For SrCaZrHfO6 (F-43m), the question is which pressure gives a band gap of 5.493 eV within 0.006 eV. Each run is an HSE06@PBE calculation in GPAW 26.7.0. The geometries were relaxed with r2SCAN prior to these calculations. Calculations are available only at 0, 3, 6 and 12 GPa.

The first run, at 0 GPa, gives 5.383 eV.

A value below the target at the end of the range leaves only one direction open. The run with 3 GPa comes next and gives 5.415 eV.

Drawing a straight line through the last two runs puts the target near 10.3 GPa. The closest available setting is 12 GPa, which gives 5.497 eV.

This value is close enough to 5.493 eV, so no further runs are needed. Total: three runs.